**Selecting from crystals that contain silicon by mean nearest-neighbour distance**

The question is which of 11 crystals that contain silicon has a mean nearest-neighbour distance of 2.25 Å, within 0.03 Å. The mean nearest-neighbour distance is calculated for one candidate at a time with PET-MAD-S 1.6 in UPET.

The table below lists the mean atomic mass, already known, for each candidate.

```
candidate           mean atomic mass (u)
TiWSiC (R3m)                          68
Si7Ge9 (Cm)                           53
Pd7Si2Ge2 (P3m1)                      86
SiGeSn (Ima2)                         73
Hf3Si2GeN8 (Pm)                       55
CdSiBi2 (P3m1)                       140
Si2Sn3Pb3 (P3m1)                     129
CdCu2SiTe4 (I-42m)                    97
SiC7 (P-43m)                          14
Si7C5 (P3m1)                          21
Ta4SiC3 (P6_3/mmc)                    98
```

The choice draws on earlier results for crystals that contain silicon: those with a higher mean atomic mass mostly show a larger mean nearest-neighbour distance.

For SiC7, the first candidate, the mean nearest-neighbour distance comes out as 1.63 Å.

With the result too low, Pd7Si2Ge2 is chosen for its higher mean atomic mass of 86 u. It yields 2.46 Å.

From a linear estimate through the last two results, the target lies near a mean atomic mass of 68 u. The closest remaining candidate is TiWSiC, at 68 u, which gives 2.24 Å.

With 2.24 Å, TiWSiC meets the target of 2.25 Å, after three runs.